### Tuning the mean nearest-neighbour distance of Si3Sn (P-4m2) by strain along [100] under uniaxial stress

The question here is which strain along [100] under uniaxial stress gives Si3Sn (P-4m2) a mean nearest-neighbour distance of 2.4153 Å, within 0.0008 Å, and we settled it with PBEsol calculations in Quantum ESPRESSO. The available runs are restricted to -2.4, -1.6, -0.8 and 0 %, and intermediate settings were not computed.

The first run, at 0 %, gives 2.4312 Å. The value so far is too high, and since stretching a crystal usually moves its atoms apart, the next run moved to -0.8 %, which gave 2.4258 Å. From a straight line through the two latest points, the target should lie at about -2.36 %. The closest setting, -2.4 %, gives 2.4158 Å. With this the target of 2.4153 Å is met within the tolerance, and the search is complete.